Finding the strain along [010] under uniaxial stress that gives GaInSeS2 (Cmc2_1) a chosen minimum direct gap

Task: find the strain along [010] under uniaxial stress that gives GaInSeS2 (Cmc2_1) a minimum direct gap of 2.497 eV, within 0.006 eV. The answer comes from HSE06+D3(BJ) calculations done in the unnamed plane-wave code. The search is limited to the settings -2.25, -1.5, -0.75 and 0 %, since runs are possible there and nowhere else.

The first run, at 0 %, gives 2.619 eV.
The first run used a setting at one end of the range, and its result was too high. Only settings on one side of it remain. The next run uses -0.75 % and gives 2.579 eV.
A straight line through the last two runs reaches the target at about -2.29 %. The nearest available setting is -2.25 %, which gives 2.497 eV.
This is within the tolerance. The search is complete.

Below is a summary of all the runs, kept in the order in which they were done.

```
strain (%)  minimum direct gap (eV)
0                             2.619
-0.75                         2.579
-2.25                         2.497
```